The task is to find which of 13 crystals of space group P4/mmm that contain tungsten reaches an electron–phonon coupling constant of 0.450 ±0.020. Candidates are run one by one with r2SCAN in the unnamed plane-wave code. Previous calculations provide the Fermi velocity for each candidate, listed below.

| candidate | mean Fermi velocity (×10⁵ m/s) |
|---|---|
| Rh2WMo | 7.390 |
| Ti2InW | 3.603 |
| Ta2CuW | 3.126 |
| TiAlW2 | 4.398 |
| NbWMo2 | 7.533 |
| WMo3 | 4.942 |
| IrW | 8.431 |
| TiW3 | 5.916 |
| CoW | 6.029 |
| Ta2RuW | 4.264 |
| V3W | 4.021 |
| Ti2NiW | 3.540 |
| RhW | 7.917 |

Among crystals of space group P4/mmm that contain tungsten, those with a higher Fermi velocity have mostly had a smaller electron–phonon coupling constant in earlier results. That guides which candidate to try.

I started with CoW. Its electron–phonon coupling constant comes out as 0.264. As the value fell short of the target, TiAlW2, whose Fermi velocity is lower at 4.398 ×10⁵ m/s, was calculated next and gave 0.390. By a linear estimate the target needs a Fermi velocity of about 3.621 ×10⁵ m/s. I ran Ti2InW (3.603 ×10⁵ m/s), the nearest remaining, and got 0.447. It matches 0.450, which ends the search after three runs.